# Adjusting thickness of a film with (11-20) faces to reach a chosen mean nearest-neighbour distance in Cs4CdAsP (R3m)

Using the unnamed code with PBEsol, the search determines the thickness of a film with (11-20) faces at which the mean nearest-neighbour distance of Cs4CdAsP (R3m) equals 3.0384 Å, within a tolerance of 0.0009 Å. The available settings are 6.2, 9.3, 12.4 and 15.5 Å, and runs at any other setting are not possible.

At 12.4 Å, the starting point, the result is 3.0242 Å. Because the result is too low and one run cannot tell which way to go, 15.5 Å is tried as a second setting, giving 3.0385 Å. This meets the target within the allowed tolerance, and the search ends with two runs in total.